Crystals of space group P4/mmm: locating a crystal with a prescribed maximum zone-centre phonon frequency without LO shift

Among 14 crystals of space group P4/mmm, the aim was to find one with a maximum zone-centre phonon frequency without LO shift of 144.2 cm⁻¹ within 20.0 cm⁻¹. The maximum zone-centre phonon frequency without LO shift was calculated for one candidate at a time with SevenNet-0 in SevenNet. Known values of the mean atomic mass for all candidates were as follows.

| candidate | mean atomic mass (u) |
|---|---|
| PdPt | 150.75 |
| TaCo6W | 89.80 |
| TaCo2Cu | 90.59 |
| BaCaCd2O4 | 58.28 |
| GePb3S4 | 102.81 |
| BaHfTi2O6 | 50.75 |
| Zr2AuSbO6 | 59.72 |
| ZrHfAsC | 89.16 |
| Sc2InBiN4 | 58.72 |
| Sr3Hf2NbO9 | 57.12 |
| ScNbSn2O6 | 47.13 |
| BaSnSO2 | 64.02 |
| Na2Mg3P2S | 26.61 |
| Sr2NbPbO6 | 57.13 |

Earlier results for crystals of space group P4/mmm had shown a tendency for those with a higher mean atomic mass to have a lower maximum zone-centre phonon frequency without LO shift, and the search made use of this.

The first candidate was BaSnSO2, for which the maximum zone-centre phonon frequency without LO shift came out as 431.5 cm⁻¹.

The next candidate, GePb3S4, was chosen for its higher mean atomic mass of 102.81 u, because the previous value was too high. It gave 254.5 cm⁻¹.

The value was above the target. A crystal with a higher mean atomic mass, PdPt at 150.75 u, was calculated next and yielded 133.2 cm⁻¹.

This crystal was therefore the one sought, and the search ended.